Among 8 films with (111) faces, I looked for one with an ionisation energy of 7.5 eV, give or take 0.1 eV. Each candidate was calculated separately with HSE06@PBE in GPAW. The crystal structures were relaxed beforehand with a different method, LDA. These are the band gap values from earlier calculations, one per candidate:

| candidate | crystal structure | film | band gap (eV) |
|---|---|---|---|
| K2Se(111) | antifluorite | 8.6 Å | 2.90 |
| K2S(111) | antifluorite | 8.3 Å | 3.01 |
| CaF2(111) | fluorite | 9.2 Å | 8.85 |
| Ag6SO2(111) | – | 8 Å, S at the surface | 2.12 |
| Ag2O(111) | Pn-3m | 10.7 Å | 1.43 |
| Cs2GeCl6(111) | Fm-3m | 5.7 Å | 3.80 |
| Ag6SeO2(111) | – | 8 Å, Se at the surface | 1.95 |
| Cs2TeCl6(111) | Fm-3m | 17.4 Å | 3.25 |

Among films with (111) faces, the earlier data show band gap and ionisation energy mostly rising together: a larger band gap usually means a higher ionisation energy. The choice of candidates follows that.

I started with Ag2O(111), which gives 5.9 eV.

Since the result is below the target, I picked a crystal with a larger band gap, Cs2TeCl6(111) with 3.25 eV, and got 6.4 eV.

Too low. Moving to a larger band gap, the next candidate is Cs2GeCl6(111) (3.80 eV), which gives 7.5 eV.

This one meets the target of 7.5 eV, so the search ends here after three runs.